Screening crystals of space group Fm-3m that contain chlorine for a target lattice parameter a

The search covers 13 crystals of space group Fm-3m that contain chlorine and looks for a lattice parameter a of 10.45 Å within 0.02 Å. Each candidate is calculated in turn with MACE-MPA-0 in MACE. The following table gives the mean atomic mass of every candidate, known in advance.

```
candidate   mean atomic mass (u)
Li6CdCl8                   29.18
Li6FeCl8                   25.41
Cs2HfCl6                   73.00
Li6NiCl8                   25.60
Cs2WCl6                    73.60
K3ScCl6                    37.50
Cs2AgPCl6                  61.74
Cs2PtCl6                   74.84
Cs2AgSbCl6                 70.81
Rb2InCuCl6                 56.20
Li6CuCl8                   25.92
Cs2InAgCl6                 70.12
Rb2PtCl6                   64.30
```

The choice is guided by earlier results for crystals of space group Fm-3m that contain chlorine: a higher mean atomic mass there mostly comes with a larger lattice parameter a.

The first candidate is Li6FeCl8, with a lattice parameter a of 10.36 Å.

Next, with a higher mean atomic mass: K3ScCl6 (37.50 u), giving 10.92 Å.

From a straight line through the last two runs, the target lies near a mean atomic mass of 27.35 u. Li6CuCl8 (25.92 u) is nearest among the rest and gives 10.33 Å.

A straight line through the last two results puts the target at a mean atomic mass of about 28.28 u. Of the remaining candidates, Li6CdCl8 comes nearest (29.18 u) and gives 10.46 Å.

The crystal therefore meets the target 10.45 Å, which completes the search.